# Locating the biaxial strain in the (001) plane that yields a desired volume per atom for YIr2 (cubic Laves)

This section locates the biaxial strain in the (001) plane at which the calculated volume per atom of YIr2 (cubic Laves) equals 17.376 Å³, within 0.010 Å³. All runs use PBEsol in VASP. Only the settings -1.5, -1, -0.5 and 0 % are admissible for the calculations.

At 0 %, the initial calculation yields 17.544 Å³.

The value obtained so far is too high. It is known that stretching a crystal usually gives it more volume, so the search moves to -1 % and obtains 17.381 Å³.

No further adjustment is required, as this result meets the tolerance.